### Tuning the ionisation energy of InP (wurtzite) by thickness of a film with (10-10) faces

At which thickness of a film with (10-10) faces does the ionisation energy of InP (wurtzite) reach 5.446 eV, within 0.005 eV? Calculations with r2SCAN in VASP answer this. All calculations used structures relaxed earlier with PBEsol. Calculations can be run at 3.6, 7.2, 10.8 and 14.4 Å only.

A first run at 7.2 Å yields 5.379 eV. Too low. With one run the direction is unknown, so a second run is made at 3.6 Å: 5.446 eV. That is close enough to the target, so the search stops here.